Here is our question. At which strain along [100] under uniaxial stress does the volume per atom of K2PtH4 (I4/mmm) reach 18.57 Å³, within 0.01 Å³? We answer it with PET-OMat-S calculations in UPET 0.3.1. Keep in mind that only a few settings are available. They are -2.4, -1.6, -0.8 and 0 %.

We begin at 0 %. The first run gives 18.72 Å³. The current value is too high. Here the physics helps, since stretching a crystal usually gives it more volume. The next setting is therefore -0.8 %. It gives 18.64 Å³.

A straight line through the two latest points crosses the target at roughly -1.50 %. So we go to -1.6 %, the nearest setting. This gives 18.57 Å³. The result is close enough to the target of 18.57 Å³. We can stop the search now.